### Picking a candidate from crystals of space group R-3m with a given band gap

We have 9 crystals of space group R-3m and want the one whose band gap is 0.6 eV, give or take 0.1 eV. Each candidate is calculated separately with LDA in Quantum ESPRESSO 7.5. Before these calculations, the structures had been relaxed with a different method, r2SCAN+rVV10. The mean atomic mass is already known for every candidate, as listed below.

| candidate | mean atomic mass (u) |
|---|---|
| NiCl2 | 43 |
| BS | 21 |
| In2GeTe4 | 116 |
| Pb4Sb2Te2S5 | 114 |
| SnSb2Te4 | 125 |
| InS | 73 |
| PbSb2Te4 | 137 |
| AlS | 30 |
| GaS | 51 |

Looking at earlier results for crystals of space group R-3m, the ones with a higher mean atomic mass mostly show a smaller band gap, so the mean atomic mass serves as a guide in the choice.

The calculation for GaS, the first candidate, gives 1.3 eV. To bring the value down, the next candidate needs a higher mean atomic mass. That is Pb4Sb2Te2S5, with 114 u, which gives 0.2 eV. To bring the value up, the next candidate needs a lower mean atomic mass. That is InS, with 73 u, which gives 0.5 eV. So this crystal is the one, found after three runs.